The aim of this part of the work was to locate the pressure for which the minimum direct gap of AlGa5As4P2 (R3) equals 1.01 eV within a tolerance of 0.01 eV. The calculations were carried out with PBEsol in VASP. Since runs are possible only at 0, 2, 4 and 6 GPa, the answer is restricted to these values.

The first calculation, at 2 GPa, gives 0.92 eV.

As this falls short of the target and the direction of the dependence was not yet known, we made a second run at 4 GPa and obtained 1.01 eV.

The result is thus within the tolerance, and the search concluded after two runs in total.